**Finding the biaxial strain in the (0001) plane that gives K3NaTe2O6 (P-3) the wanted density**

Using r2SCAN+D4 in VASP, we look for the biaxial strain in the (0001) plane at which K3NaTe2O6 (P-3) reaches a density of 3.87 g/cm³, allowing 0.01 g/cm³ either way. Only a fixed set of settings is available for runs, namely -3.6, -2.4, -1.2 and 0 %.

Our first run is at -3.6 %, with a result of 4.02 g/cm³.

Given that stretching a crystal usually lowers its density, and with the last value too high, the search moves on to -1.2 %. That run gives 3.87 g/cm³. This is close enough to the target of 3.87 g/cm³, which ends the search after two runs.